This search looks among 12 crystals that contain nitrogen for one with a band gap of 4.12 eV, within 0.10 eV. Candidates are calculated one by one with LDA in the unnamed code.

The table below shows the mean nearest-neighbour distance for each candidate. The values come from earlier calculations.

```
candidate   structure  mean nearest-neighbour distance (Å)
Al6As3P2N          Cm                                2.215
ScAl3Ga2N6       C2/m                                2.019
GaInN2          P-3m1                                2.049
YAl2N3          P-3m1                                2.120
Si9Ge3N16          P1                                1.731
Ga6As3P2N          Cm                                2.225
Zr2MoN3          Immm                                2.201
YSc2N3          P-3m1                                2.266
Sc3GaInN5         R3m                                2.195
ScAlN2           P3m1                                1.923
Al2IN           P-6m2                                2.371
B2PN               Cm                                1.681
```

For crystals that contain nitrogen, earlier results link the mean nearest-neighbour distance and the band gap. A larger mean nearest-neighbour distance mostly means a smaller band gap. The choice of candidates follows this rule.

1. For Al2IN, the first candidate, the calculated band gap is 0.00 eV.
2. Since the value is too low, we move to a smaller mean nearest-neighbour distance. The candidate is Si9Ge3N16 (1.731 Å), which gives 4.06 eV.

The value fits the target within the tolerance. The search ends after two runs.